The question for CdZnS2 (P-4m2) is which pressure puts its minimum direct gap at 2.59 eV, allowing 0.01 eV either way. We find out with HSEsol calculations in the unnamed plane-wave code. We took the crystal structures as relaxed beforehand with PBEsol. Only the settings 0, 1.5, 3 and 4.5 GPa were available for the calculations.

The search begins at 0 GPa, with a result of 2.47 eV.

With the first run at an extreme setting and its value too low, every remaining setting lies on one side of it. Of these, we take 3 GPa next, and it gives 2.59 eV.

Since the result now agrees with the target within the tolerance, no further runs are needed.